The question here is at which pressure the band gap of La2Ti3Ag2O10 (I4/mmm) reaches 1.63 eV, within 0.02 eV, and calculations with SCAN in VASP are used to answer it. It should be said that the structures were not relaxed in these calculations but had been relaxed beforehand with LDA. At our disposal are runs at the settings 0, 2.5, 5, 7.5 and 10 GPa and at no others, and it is within this set that the answer has to be found.

The search opens with a run at 0 GPa, which gives 1.75 eV. The search began at an end of the available settings, where the result proved too high. With every remaining option on the opposite side, the natural next step was 2.5 GPa, and it produced 1.64 eV. This meets the target 1.63 eV within the tolerance, which concludes the search after two runs.